Among 13 crystals that contain selenium, a crystal is sought whose effective electron mass is 0.135 mₑ ± 0.010 mₑ. Candidates are calculated one by one with r2SCAN in VASP.

Earlier calculations give the following values of band gap for the candidates.

| candidate | band gap (eV) |
|---|---|
| Al2GaCd3As3Se3 (Cm) | 1.312 |
| Cd12TeSe2S9 (P31m) | 0.942 |
| Li2SeO4 (P2_1/c) | 5.030 |
| Zn3HgTe2Se2 (Pm) | 0.635 |
| Mg3SeS2 (Cm) | 3.682 |
| K6ZnSe4 (P6_3mc) | 2.112 |
| Zn2Pb3Te4Se (C2/m) | 0.534 |
| ZnCd2SeS2 (Imm2) | 1.577 |
| NaAgSe (P4/mmm) | 0.419 |
| LiAlSe2 (R3m) | 1.340 |
| Mg3Te2Se (P3m1) | 2.477 |
| Cd6Te3Se2S (P3m1) | 0.524 |
| Zn3HgTe3Se (Cm) | 0.738 |

For crystals that contain selenium, earlier results indicate that the effective electron mass is mostly larger where the band gap is larger. The search uses this as a guide.

Calculation begins with Mg3SeS2, which gives 0.259 mₑ. Too high. Next: Mg3Te2Se, with a smaller band gap (2.477 eV). Result: 0.241 mₑ. The value is above the target, which calls for a smaller band gap. ZnCd2SeS2, at 1.577 eV, gives 0.141 mₑ. ZnCd2SeS2 meets the target with 0.141 mₑ.